This search concerns WMoSe2S2 (P-6m2) and its lattice parameter a. The target is 3.143 Å, with a tolerance of 0.003 Å. The setting to vary is the pressure, and the runs use PBE+D3(BJ) in GPAW. Calculations are available only at 0, 2, 4, 6 and 8 GPa.

The first run is at 0 GPa. It gives 3.213 Å. At this point the value is too high. The relevant fact is that pressure usually shortens the lattice parameters. This points to 4 GPa as the next setting. The run gives 3.176 Å. The last two runs define a straight line. That line meets the target at about 7.6 GPa. The next run is at the nearest available setting, 8 GPa, and gives 3.144 Å. This value, 3.144 Å at 8 GPa, lies within the tolerance. The search ends here after three runs.